Among 12 crystals that contain bismuth, one with a formation energy of -0.26 eV/atom is sought. The tolerance is 0.04 eV/atom. Candidates are calculated one after the other with PBE in CP2K. The table below shows the volume per atom for each candidate. These values come from earlier calculations.

| candidate | volume per atom (Å³) |
|---|---|
| Pt4Bi5P3 (R3) | 22.5 |
| SnPbBiP (R3m) | 35.3 |
| Li6BiSb (R-3m) | 18.4 |
| LaReBiSb (I4/mmm) | 26.5 |
| BiP (zinc blende) | 34.8 |
| GaInBi2Se6 (P-6m2) | 29.7 |
| Y4Pd4SiBi (P4/m) | 22.1 |
| KBiO2 (R-3m) | 18.2 |
| Ge2BiSb3S8 (C222) | 24.3 |
| Hg2BiBr (R3m) | 40.3 |
| InAgBi2 (Immm) | 29.1 |
| AuBiO2 (P4mm) | 16.7 |

Among crystals that contain bismuth, a larger volume per atom mostly goes with a higher formation energy. Earlier results show this. The choice of candidate follows from it. BiP is calculated first. Its formation energy is 0.34 eV/atom. The result is too high. Next comes Ge2BiSb3S8, with a smaller volume per atom of 24.3 Å³. Its value is -0.14 eV/atom. The last two results suggest, on a straight line, a volume per atom of about 21.7 Å³. The nearest candidate still open is Y4Pd4SiBi (22.1 Å³). Its result is -0.83 eV/atom. Drawn straight through the last two results, the line meets the target near 23.9 Å³ in volume per atom. Pt4Bi5P3 comes nearest of the rest, at 22.5 Å³. The value is -0.25 eV/atom. This crystal is the one sought. The search ends.